At which strain along [001] under uniaxial stress does AlAs (zinc blende) reach a volume per atom of 23.72 Å³, within 0.02 Å³? We determine this by SevenNet-0 calculations with SevenNet. No settings other than 0, +1.5, +3 and +4.5 % can be used for a run.

The first run, at 0 %, gives 23.50 Å³.

Known from physics: stretching a crystal usually gives it more volume. With the current value too low, the search moves to +3 % and obtains 23.73 Å³. The result is within the tolerance, which completes the search. In total we made two runs.